The question: which of 10 films with (10-10) faces has a work function of 4.13 eV, within 0.05 eV? We calculate the work function with PBEsol in GPAW 26.7.0, one candidate at a time.

Earlier calculations give us the mean nearest-neighbour distance of every candidate, listed below.

| candidate | crystal structure | film | mean nearest-neighbour distance (Å) |
|---|---|---|---|
| VPtSi(10-10) | P6_3/mmc | 10.9 Å | 2.417 |
| Al(10-10) | hcp | 19.7 Å | 2.815 |
| Ti(10-10) | hcp | 10.1 Å | 2.807 |
| CsTaTe3(10-10) | P6_3/mmc | 6.9 Å | 2.979 |
| Cu(10-10) | hcp | 10.9 Å | 2.491 |
| WMoGe2(10-10) | P-3m1 | 8.2 Å | 2.500 |
| FePd(10-10) | NiAs type | 6.9 Å | 2.559 |
| Zr(10-10) | hcp | 13.8 Å | 3.097 |
| Fe3Se2S(10-10) | – | 10 Å, S at the surface | 2.407 |
| NiTe(10-10) | – | 10 Å, Te at the surface | 2.564 |

Earlier results give a guide for films with (10-10) faces: when the mean nearest-neighbour distance is larger, the work function is mostly smaller.

Starting with Fe3Se2S(10-10), we get 5.19 eV. That is too high, so next we take a crystal with a larger mean nearest-neighbour distance: CsTaTe3(10-10), whose mean nearest-neighbour distance is 2.979 Å. It gives 3.79 eV. A straight line through the last two results puts the target at a mean nearest-neighbour distance of about 2.840 Å. Of those left, Al(10-10) comes nearest (2.815 Å), and it gives 4.10 eV. That matches 4.13 eV within the tolerance, so this crystal is our answer.